The search concerns 8 crystals that contain calcium, of which one with a density of states near the Fermi level of 0.31 states/eV per atom (within 0.01 states/eV per atom) is wanted. Each density of states near the Fermi level is calculated separately with RPBE in VASP. The crystal structures had been relaxed beforehand with PBEsol.

Each candidate is listed below with its mean atomic mass, known in advance.

| candidate | mean atomic mass (u) |
|---|---|
| Ca3In3CdPb (R-3m) | 98.0 |
| Ca3Ce3CdPb (R-3m) | 107.5 |
| Ca3Li3CdPb (R-3m) | 57.6 |
| CaSi (Cmcm) | 34.1 |
| CaAu5 (F-43m) | 170.8 |
| CaHfAg2Sn4 (P4/mmm) | 113.6 |
| Ca3CdPt3Pb (R-3m) | 128.1 |
| CaRu2PbO6 (I-42m) | 54.5 |

Earlier results for crystals that contain calcium show that a higher mean atomic mass mostly goes with a lower density of states near the Fermi level. This is used to guide the choice.

For Ca3Ce3CdPb, taken first, the density of states near the Fermi level is found to be 2.25 states/eV per atom. This is too high, so a crystal with a higher mean atomic mass is taken next: CaAu5, with 170.8 u. It gives 0.31 states/eV per atom. The target is met by this crystal, so no further candidates are examined.